This workflow searches for the share of Na replaced by K that brings the transverse speed of sound of NaI (rock salt) to 1.516 km/s (tolerance 0.010 km/s). Each run is a PBEsol calculation in Quantum ESPRESSO. Calculations can be carried out only at 0, 25, 50, 75 and 100 %, so any answer is restricted to these settings.

We start at 50 %, which gives 1.449 km/s. Since the value is too low and one run gives no sense of direction, 75 % is tried next. The result is 1.416 km/s.

Since the result moved away from the target, 0 %, on the opposite side, is tried next and gives 1.555 km/s. A linear estimate from the last two results puts the target at roughly 21 %, so the next run is at 25 %. It gives 1.494 km/s. Between 0 % and 25 %, which are neighbours among the available settings, the result passes through 1.516 km/s without either run landing within the tolerance. The closest result is 1.494 km/s, from 25 %. Interpolating linearly gives an estimate of about 16 %.